The aim is to find, among 12 crystals of space group R-3m that contain nickel, a crystal whose density of states near the Fermi level is 1.38 states/eV per atom to within 0.05 states/eV per atom. Candidates are calculated one after another using PBEsol in VASP 6.6.1.

The table below lists the volume per atom of each candidate, taken from previous calculations.

| candidate | volume per atom (Å³) |
|---|---|
| Ni2SeO | 11.36 |
| Al4CoNi3 | 11.63 |
| Ni3Sn2Te2 | 18.63 |
| ZrNiSi4 | 15.43 |
| FeNi2Au | 12.60 |
| CoNi2Ru | 11.32 |
| Ni2PF | 10.76 |
| TiNiSi4 | 14.45 |
| HfNiSi4 | 15.24 |
| MnCoNi6 | 10.71 |
| CoNiPt4Ru2 | 13.88 |
| Ni4Rh | 11.23 |

In earlier results for crystals of space group R-3m that contain nickel, the volume per atom and the density of states near the Fermi level mostly move in opposite directions, so that a larger volume per atom tends to accompany a lower density of states near the Fermi level. This informs the choice of candidate.

Calculation begins with ZrNiSi4, which gives 0.27 states/eV per atom.

Since the value falls short of the target, the next candidate has a smaller volume per atom. This is MnCoNi6 (10.71 Å³), which yields 1.36 states/eV per atom.

Since the value is sufficiently close to the target of 1.38 states/eV per atom, this is the crystal that was being looked for. The search required two runs.